### Finding the share of Ta replaced by Mo at which TaC (rock salt) reaches the wanted lattice parameter a

Using PBEsol in Quantum ESPRESSO 7.5, I looked for the share of Ta replaced by Mo that brings the lattice parameter a of TaC (rock salt) to 4.388 Å, to within 0.006 Å. Keep in mind that we can run it at 0, 25, 50, 75 and 100 %, and at no other setting.

The first setting tried was 0 %, and it gave 4.440 Å.

Next comes 50 %, with a result of 4.386 Å. The reason for this choice is that the first run, at an end of the available settings, gave a value that was too high, which leaves only one side open. That meets the target within the tolerance, so there was no need to go further. In all, the search used two runs.